At what biaxial strain in the (0001) plane does the minimum direct gap of Al3GaSb4 (R3m) reach 0.53 eV, to within 0.02 eV? Calculations with PBE in Quantum ESPRESSO answer the question. Any answer has to come from a short list, since runs are available at -1.5, -0.75, 0, +0.75 and +1.5 % and nowhere in between.

We begin at 0 %, which yields 0.47 eV.

So far the value is too low, and with a single run there is no telling which direction helps. At −1.5 %, the second run gives 0.59 eV.

On a straight line through the last two points, the target falls at about −0.75 %. The closest setting we can use is −0.75 %, and it yields 0.53 eV.

That is within the tolerance, so the search stops here.